# Finding the strain along [100] under uniaxial stress that gives GaAlP2 (P-4m2) the wanted transverse strain

This entry tracks the search for the strain along [100] under uniaxial stress that brings the transverse strain of GaAlP2 (P-4m2) to -0.19 %, within 0.04 %, using GFN1-xTB calculations in tblite 0.8.0. The available runs cover -1.5, -0.75, +0.75 and +1.5 %, and nothing in between or beyond.

The search begins at -0.75 %, with a result of 0.20 %. So far the result is too high. We know that a crystal that is stretched in one direction usually shrinks across it, so the search moves to +1.5 %. That run gives -0.39 %. The last two points, joined by a straight line, hit the target at about +0.74 %. At +0.75 %, the nearest setting on offer, the result is -0.19 %. This is close enough to the target of -0.19 %, and the search ends after three runs.

To keep track, the runs above are listed again in the table, in the same order in which they were made.

```
strain (%)  transverse strain (%)
-0.75                        0.20
1.5                         -0.39
0.75                        -0.19
```